Using GPAW with WC, we looked for the thickness of a film with (10-10) faces at which MgS (wurtzite) attains a minimum direct gap of 3.31 eV, accepting results within 0.04 eV. The crystal structures had been relaxed with r2SCAN before these calculations. Runs are available at 3.5, 7, 10.5 and 13.9 Å and at no other settings.

Beginning at 3.5 Å, we find 4.01 eV. Because the first run was already at a limit of the range and came out too high, the remaining choices all fall on one side. 7 Å was next in line and produced 3.30 eV. This is close enough to 3.31 eV to satisfy the tolerance, and the search stops at this point.